### Finding the pressure that gives TiNiGe (Pnma) a target density

The goal is the pressure that brings the density of TiNiGe (Pnma) to 7.631 g/cm³, within 0.020 g/cm³. We calculate with PET-OMat-S+D3(BJ) in UPET 0.3.1. Runs exist only at the following settings: 0, 3, 6 and 9 GPa.

The search begins at 0 GPa, which gives 7.372 g/cm³. So far the result is too low. Because pressure raises the density, the next run uses 3 GPa and obtains 7.501 g/cm³.

From a linear estimate through the last two points, the target lies near 6.0 GPa. We take 6 GPa, the nearest setting, and get 7.623 g/cm³. This lies within the tolerance, so the search stops.